To identify a crystal with a maximum zone-centre phonon frequency without LO shift of 120 cm⁻¹ (tolerance 20 cm⁻¹) among 10 crystals of space group P-6m2, PBEsol calculations were run in the unnamed code for one candidate at a time.

Values of the bulk modulus from earlier calculations are given for all candidates in the table that follows.

| candidate | bulk modulus (GPa) |
|---|---|
| VMo3N4 | 374 |
| TiCo6W | 278 |
| NbMo3N4 | 369 |
| Cu6PtRh | 195 |
| TaMo3N4 | 374 |
| TaMo2CN2 | 372 |
| AgSn3 | 61 |
| CuAuSn2 | 92 |
| TaCo6W | 295 |
| ScAl3C3 | 130 |

Earlier results for crystals of space group P-6m2 had shown a tendency for those with a higher bulk modulus to have a higher maximum zone-centre phonon frequency without LO shift as well, and the search made use of this. Starting with TiCo6W, we obtained 319 cm⁻¹. The value was above the target. A crystal with a lower bulk modulus, Cu6PtRh at 195 GPa, was calculated next and yielded 257 cm⁻¹. As the last result was too high, the search moved to a lower bulk modulus and took ScAl3C3 (130 GPa), giving 715 cm⁻¹. For ScAl3C3, the value moved away from the target in spite of the rule of thumb. Other factors besides the bulk modulus evidently played a role, and further candidates were calculated. Since the value exceeded the target, the next candidate had a lower bulk modulus. This was AgSn3 (61 GPa), which gave 129 cm⁻¹. This crystal met the requirement, and the search ended after four runs.